# The minimum direct gap of crystals that contain lead: locating a match

We search among 10 crystals that contain lead for one with a minimum direct gap of 0.573 eV within 0.060 eV, computing one candidate after the other with optB88-vdW in CP2K 2026.2. The calculations start from structures already relaxed with r2SCAN.

For each candidate, the mean atomic mass is already known:

```json
[
  {"candidate": "ZnPb2Te2Se", "structure": "P3m1", "mean atomic mass (u)": 135.7},
  {"candidate": "K2SnPbF6", "structure": "P4/mmm", "mean atomic mass (u)": 51.8},
  {"candidate": "SnPb4Te5", "structure": "R-3m", "mean atomic mass (u)": 158.6},
  {"candidate": "Cs2SnPbF6", "structure": "P4/mmm", "mean atomic mass (u)": 70.6},
  {"candidate": "Ti4Pb2O9F2", "structure": "C2/m", "mean atomic mass (u)": 46.3},
  {"candidate": "SrTi2PbO6", "structure": "P4/mmm", "mean atomic mass (u)": 48.7},
  {"candidate": "ZrTiSnPbO6", "structure": "Imm2", "mean atomic mass (u)": 56.1},
  {"candidate": "Tl2SnPbF6", "structure": "P4/mmm", "mean atomic mass (u)": 84.9},
  {"candidate": "Pb2TeS", "structure": "R-3m", "mean atomic mass (u)": 143.5},
  {"candidate": "Cs2Pb2Br3Cl3", "structure": "Pmm2", "mean atomic mass (u)": 102.6}
]
```

To choose candidates, we use a trend from earlier results: among crystals that contain lead, a higher mean atomic mass mostly comes with a smaller minimum direct gap.

We start with ZnPb2Te2Se, which gives 0.805 eV. Since the value is too high, we choose Pb2TeS, with a higher mean atomic mass of 143.5 u, and obtain 0.607 eV. With this the target 0.573 eV is reached, and this crystal is our answer. The search uses two runs.